The density of Na2MgZnAs2 (P-4m2) depends on the biaxial strain in the (001) plane, and the task is to find the setting at which it equals 3.670 g/cm³ within 0.010 g/cm³. All calculations use PET-MAD-S 1.6 in UPET. The calculations are possible at the settings -2, -1, 0, +1 and +2 % and at no others.

The first calculation, at 0 %, gives 3.728 g/cm³. Stretching a crystal usually lowers its density, as is known from physics. With the current value too high, this fixes the side on which the next setting lies, and +2 % was therefore run. Its result was 3.622 g/cm³. Drawing a straight line through the last two runs places the target near +1.1 %. The closest setting that can be used is +1 %, and there the result is 3.674 g/cm³. This result lies close enough to the target, so no further runs are needed.